This search looks for the biaxial strain in the (100) plane at which the mean nearest-neighbour distance of MgZn2O3 (Cm) hits 2.0083 Å to within 0.0010 Å, using MACE-MPA-0 as implemented in MACE 0.3.16. Calculations can be done at 0, +1.2, +2.4 and +3.6 %, and at no other setting.

Starting point: +1.2 %, which gives 2.0005 Å. The current result is too low. It helps to recall that stretching a crystal usually moves its atoms apart. Following that, we moved to +3.6 %, with a result of 2.0159 Å. A linear estimate from the last two runs points to about +2.4 %. We run at the closest available setting, +2.4 %, and get 2.0082 Å. This is close enough to the target of 2.0083 Å, and the search stops after three runs.

The runs described above are listed below in the order in which they were made.

```
strain (%),mean nearest-neighbour distance (Å)
1.2,2.0005
3.6,2.0159
2.4,2.0082
```